A target in-plane stress of -2.579 GPa, with a tolerance of 0.500 GPa, is set for Mo2TeS3 (P-6m2). The required biaxial strain in the (0001) plane is located by calculations with LDA in CP2K 2026.2. Only the settings -2, -1, +1 and +2 % are available for runs.

The initial calculation is performed at +2 % and yields 5.073 GPa. The value obtained so far is too high. Since more stretching needs more tensile stress, -1 % was run next, and -2.421 GPa was obtained. The tolerance is met, and the search is concluded after two runs.